Which of the 11 crystals that contain iron has a maximum zone-centre phonon frequency without LO shift of 244 cm⁻¹, within 3 cm⁻¹? To answer this, candidates were calculated one after another with EAM in LAMMPS. Earlier calculations provide the volume per atom of each candidate. These are collected in the following table.

| candidate | structure | volume per atom (Å³) |
|---|---|---|
| FeCo3Ni3Pd | P-4m2 | 11.655 |
| FePd3 | Cmmm | 14.005 |
| Fe3PdPt3 | R3 | 13.078 |
| Fe3Ni5Pt8 | Amm2 | 12.685 |
| Fe3Co4Ni4Pt | Pmm2 | 11.335 |
| Fe2Co2Pd | R3m | 12.265 |
| FeNiPd2 | P2/m | 13.249 |
| FeNi6Pd | P4/mmm | 11.543 |
| FeCo | CsCl type | 11.373 |
| Fe2CoCu | Pmmm | 11.707 |
| FeCo2Ni | Pmm2 | 11.154 |

Earlier data for crystals that contain iron suggest that the volume per atom and the maximum zone-centre phonon frequency without LO shift vary in opposite directions: where the volume per atom is larger, the maximum zone-centre phonon frequency without LO shift is mostly lower. The choice of candidates followed this pattern.

Fe3PdPt3 was calculated first, with a maximum zone-centre phonon frequency without LO shift of 233 cm⁻¹. To raise the value, a candidate with a smaller volume per atom was selected. Fe3Ni5Pt8, with 12.685 Å³, gave 242 cm⁻¹. As the value lies within the tolerance, this is the crystal sought, found after two runs.